Search for the biaxial strain in the (001) plane that gives HfTi3O8 (Cm) the wanted volume per atom

Using UPET with PET-OMAD-S, a series of runs for HfTi3O8 (Cm) was made to locate the biaxial strain in the (001) plane that gives a volume per atom of 12.18 Å³ to within 0.01 Å³. Runs are restricted to -2.25, -1.5, -0.75 and 0 %.

A value of 12.44 Å³ is obtained in the first run, at 0 %.

The value obtained so far is too high. Since stretching a crystal usually gives it more volume, the next run uses −1.5 %, which gives 12.25 Å³.

Joining the last two runs by a straight line gives an estimate of about −2.05 %, and the closest setting that can be used, −2.25 %, gives 12.18 Å³.

The result meets the target of 12.18 Å³ within the tolerance, which ends the search.